The question here is at which pressure the volume per atom of B2PN (Amm2) reaches 12.2 Å³, within 0.1 Å³. Calculations with r2SCAN+D4 in the unnamed code answer it. One thing to be aware of is that the setting cannot be varied freely. Runs are possible at 0, 1, 2 and 3 GPa and at no other values.

Starting at 2 GPa, the value is 11.9 Å³. The current result is too low, and pressure lowers the volume per atom. Putting those two together, the next setting to try was 0 GPa. It gave 12.6 Å³. Drawing a straight line through the last two results puts the target at roughly 1.1 GPa. The closest setting I could use is 1 GPa, and it gives 12.2 Å³. This is close enough to the target of 12.2 Å³, and the search ends after three runs.